**Biaxial strain in the (0001) plane and the volume per atom of Si2GeSn (P3m1)**

The task is to find the biaxial strain in the (0001) plane at which the volume per atom of Si2GeSn (P3m1) reaches 24.58 Å³, within 0.10 Å³. PBE calculations in VASP provide the answer. The setup permits calculations at -3, -1.5, 0, +1.5 and +3 % and at no other settings.

A first calculation at 0 % returns 24.89 Å³. The current result is too high, and stretching a crystal usually gives it more volume. The search therefore tries -1.5 % next and obtains 24.28 Å³. This search ends without a qualifying setting. The neighbouring settings -1.5 % and 0 % bracket the target of 24.58 Å³, and neither falls within the tolerance. The closest result belongs to -1.5 %, at 24.28 Å³. Linear interpolation between the two results gives about -0.8 % for the target.